Selecting a crystal from crystals that contain hafnium by its maximum zone-centre phonon frequency without LO shift

The task is to identify, among 10 crystals that contain hafnium, a crystal whose maximum zone-centre phonon frequency without LO shift equals 149.3 cm⁻¹ within 20.0 cm⁻¹. Calculations are performed with PET-OMAD-S in UPET for one candidate at a time. The table below gives, for each candidate, the mean nearest-neighbour distance obtained in earlier calculations.

| candidate | structure | mean nearest-neighbour distance (Å) |
|---|---|---|
| ZrHf2N4 | R3m | 2.1029 |
| SrHfCu8Ge2 | Cmmm | 2.5245 |
| HfMo3N4 | P-3m1 | 2.1756 |
| HfTaNb4N6 | Amm2 | 2.1841 |
| HfPt3Si4 | Pm | 2.4771 |
| Hf2Nb5N7 | C2/m | 2.1804 |
| Hf2Rh | I4/mcm | 2.7534 |
| Hf3CN2 | P6_322 | 2.2701 |
| HfCdAu2Sn2 | R3m | 2.7790 |
| ZrHf3As3C | Amm2 | 2.4686 |

Among crystals that contain hafnium, a larger mean nearest-neighbour distance has in earlier results mostly gone together with a lower maximum zone-centre phonon frequency without LO shift. The search uses this to decide which candidate to try.

1. The first candidate is SrHfCu8Ge2, for which the maximum zone-centre phonon frequency without LO shift comes out as 311.5 cm⁻¹.
2. Because the last result is too high, we move to Hf2Rh, whose mean nearest-neighbour distance of 2.7534 Å is larger. The calculation yields 210.8 cm⁻¹.
3. Since the result lies above the target, we turn to a crystal with a larger mean nearest-neighbour distance, namely HfCdAu2Sn2 at 2.7790 Å. It gives 154.3 cm⁻¹.

Since the value falls inside the tolerance, the search ends here with this crystal as the one sought.